Below, 13 crystals of space group Fm-3m are examined one at a time until one has an electronic permittivity within 0.04 of 3.16. Each electronic permittivity is calculated with PBE in Quantum ESPRESSO. Earlier calculations give the band gap for every candidate, as shown in the following table.

\begin{tabular}{lr}
\hline
candidate & band gap (eV) \\
\hline
Cs2LiInCl6 & 2.725 \\
MgZrF6 & 6.793 \\
K2PtCl6 & 1.774 \\
Rb2PtCl6 & 1.883 \\
K2TeCl6 & 2.551 \\
KNaZn2F6 & 3.647 \\
Cs2PtCl6 & 2.004 \\
RbKCd2F6 & 3.057 \\
Cs2GeCl6 & 2.169 \\
Cs2YAgCl6 & 3.716 \\
Ba2MgWO6 & 2.875 \\
RbKMg2F6 & 6.933 \\
Cs2ZrCl6 & 3.701 \\
\hline
\end{tabular}

Earlier results for crystals of space group Fm-3m show that those with a larger band gap mostly have a lower electronic permittivity. This guides the choice of the next candidate.

First we calculate Rb2PtCl6, which gives 3.04.

Too low. Moving to a smaller band gap, the search takes K2PtCl6, at 1.774 eV, which returns 3.18.

This crystal meets the target of 3.16, and the search stops after two runs.